**Target Debye temperature: a search through crystals of space group I-4**

Which of 10 crystals of space group I-4 reaches a Debye temperature of 395 K? A deviation of up to 20 K is accepted. The candidates are calculated one after the other, using GFN1-xTB in tblite. Earlier calculations give the mean nearest-neighbour distance for every candidate. The table lists them.

| candidate | mean nearest-neighbour distance (Å) |
|---|---|
| Si5CN8 | 1.674 |
| Al4GaAs5 | 2.424 |
| Al5SbP4 | 2.395 |
| Si4GePbN8 | 1.790 |
| Si4SnC5 | 1.930 |
| Si4Ge5Sn | 2.471 |
| ZrSi4GeN8 | 1.780 |
| TiSi4GeN8 | 1.773 |
| HfSi5N8 | 1.776 |
| HfSi4GeN8 | 1.780 |

Guide for the search: earlier results for crystals of space group I-4. In these, the Debye temperature is mostly lower where the mean nearest-neighbour distance is larger.

The first calculation is for Al4GaAs5. The result is 310 K. The last result is too low. A crystal with a smaller mean nearest-neighbour distance is next. This is Al5SbP4, with a mean nearest-neighbour distance of 2.395 Å. It gives 407 K. Its value meets the target of 395 K within the tolerance. The search stops with this crystal.